Calculations with PBEsol in the unnamed code were used to find the share of Zn replaced by Hg at which ZnSe (wurtzite) has a lattice parameter c of 6.965 Å, within 0.030 Å. The answer has to be looked for among 0, 25, 50, 75 and 100 %, since runs are possible at these settings only.

First, a run at 0 % was made, giving 6.533 Å.

Since the first run already used an extreme setting and its value came out too low, the search could only continue in one direction. The next run was made at 50 %, which gave 6.819 Å.

From a straight line through the last two runs, the target is expected at about 76 %. The closest available setting is 75 %, and it gave 6.970 Å.

The target of 6.965 Å is met within the tolerance, so no further runs were needed.